The band gap of WMoTe2Se2 (P3m1) is to reach 0.975 eV within 0.005 eV. The biaxial strain in the (0001) plane needed is found by calculations with HSE06@PBE in GPAW. Before these calculations, all structures were relaxed with rev-vdW-DF2. Only the settings -2, -1, 0 and +1 % are available for runs.

The first run, at -2 %, gives 1.049 eV. With the value from the extreme setting too high, the search moves inward to -1 %, which gives 1.012 eV.

A straight line through the last two runs reaches the target at about 0.0 %. The nearest available setting, 0 %, gives 0.976 eV. That matches 0.975 eV within tolerance, and the search stops here, after three runs.